Search over biaxial strain in the (001) plane for a target density of InCuAgIr (Pmmm)

The aim is to find the biaxial strain in the (001) plane at which InCuAgIr (Pmmm) has a density of 12.753 g/cm³ to within 0.010 g/cm³. Each run is an r2SCAN calculation in GPAW 26.7.0. The accessible settings are limited to -2.25, -1.5, -0.75 and 0 %.

We start at 0 % and obtain 12.665 g/cm³. Because stretching a crystal usually lowers its density, a value that is too low points to -0.75 % as the next setting. That run gives 12.752 g/cm³. This meets the target within the tolerance, which ends the search.